In this exercise we look among 16 crystals of space group P3m1 for one with a minimum direct gap of 1.37 eV, within 0.20 eV. The minimum direct gap is calculated for one candidate at a time with HSEsol in VASP. Before these calculations, all structures were relaxed with a different method, r2SCAN. To guide the choice, the table below lists the mean atomic mass of each candidate, which is already known.

```
candidate,mean atomic mass (u)
YSc3In4N8,49.7
HgCdTe2,142.1
Mg4TiSiO8,21.5
ZrHfSiO6,43.8
ZrHfSnO6,53.8
ZrHfGeO6,48.7
Mg4SiGeO8,23.3
MgZn3Se2S2,55.3
ZrHfTiO6,46.0
AlIn2Sb3,103.7
LuZnCuAs2,90.7
Zn5CdTe5S,92.4
AlInAs2,72.9
Si3Ge5,55.9
SiGe5,65.2
GaIn2As3,87.4
```

Since earlier results for crystals of space group P3m1 show that those with a higher mean atomic mass mostly have a smaller minimum direct gap, we let the mean atomic mass guide our choice.

1. The first candidate is ZrHfSiO6, and the calculation gives 3.80 eV.
2. The result lies above the target. Following the rule of thumb, we pick a crystal whose mean atomic mass is higher, namely GaIn2As3 (87.4 u), and obtain 0.25 eV.
3. A straight line through the last two results puts the target at a mean atomic mass of about 73.6 u. Of the candidates left, AlInAs2 is closest, at 72.9 u. It gives 1.26 eV.

That makes this crystal the one sought, and no further candidates need to be checked.